Goal: a minimum direct gap of 2.409 eV, with a tolerance of 0.080 eV. Candidates: 8 crystals that contain niobium. Method: PBEsol in Quantum ESPRESSO 7.5, one crystal per run.

Below, the mean nearest-neighbour distance of each candidate, taken from earlier calculations.

```
candidate                 mean nearest-neighbour distance (Å)
Na3NbS4 (I-43m)                                        2.5135
KNbO3 (cubic perovskite)                               2.1568
LaNbO4 (I4_1/a)                                        1.9700
NbAlO4 (C2/m)                                          1.8625
Nb2PbO6 (P-31m)                                        2.0476
NbCuO3 (Cc)                                            1.9268
NbInO4 (I-4m2)                                         2.0017
K3NbO8 (I-42m)                                         1.8290
```

In earlier results on crystals that contain niobium, mean nearest-neighbour distances and minimum direct gaps mostly move in opposite directions: a larger mean nearest-neighbour distance, a smaller minimum direct gap. That guides the choice.

First up: Na3NbS4. Result: 1.743 eV. Below target, so KNbO3 is chosen for its smaller mean nearest-neighbour distance of 2.1568 Å. It yields 2.185 eV. The last two points suggest, on a straight line, a mean nearest-neighbour distance of about 1.9760 Å. With 1.9700 Å, LaNbO4 is the closest remaining choice, giving 4.253 eV. Too high. A crystal with a larger mean nearest-neighbour distance comes next: Nb2PbO6, at 2.0476 Å. It gives 2.414 eV. The search ends here, after four runs. This crystal is the one sought.